Biaxial strain in the (11-20) plane and the in-plane stress of VMoC (P3m1): locating a target value

We want the in-plane stress of VMoC (P3m1) to be -2.77 GPa, within 0.50 GPa. The question is which biaxial strain in the (11-20) plane gives this. Calculations with PBE in VASP answer it. A calculation is possible at -1, -0.5, +0.5 and +1 %, but at no other setting.

The first setting is -1 %. The value there is -5.61 GPa. The value so far is too low. We know that more stretching needs more tensile stress. So the next setting is +0.5 %, on the side this points to. It gives 2.65 GPa. Draw a straight line through the last two results. It meets the target near -0.48 %. We run at -0.5 %, the closest setting. The result is -2.75 GPa. This is within the tolerance, so the search ends.